Finding the strain along [001] under uniaxial stress at which KTaO3 (cubic perovskite) reaches a given mean nearest-neighbour distance

At what strain along [001] under uniaxial stress does the mean nearest-neighbour distance of KTaO3 (cubic perovskite) reach 2.1388 Å, to within 0.0020 Å? We answer this with calculations using rVV10 in Quantum ESPRESSO 7.5. The setting cannot be varied freely here, because results can be obtained at -4.5, -3, -1.5 and 0 % and at no other values.

At 0 %, the starting point, the result is 2.1787 Å.

At this stage the value is too high. It is known that stretching a crystal usually moves its atoms apart, and so the setting -1.5 % should bring the value closer to the target. The run gives 2.1650 Å.

A straight line through the last two runs reaches the target at about -4.4 %. The nearest available setting is -4.5 %, and it gives 2.1380 Å.

The result lies within the tolerance, and the search for 2.1388 Å is complete after three runs.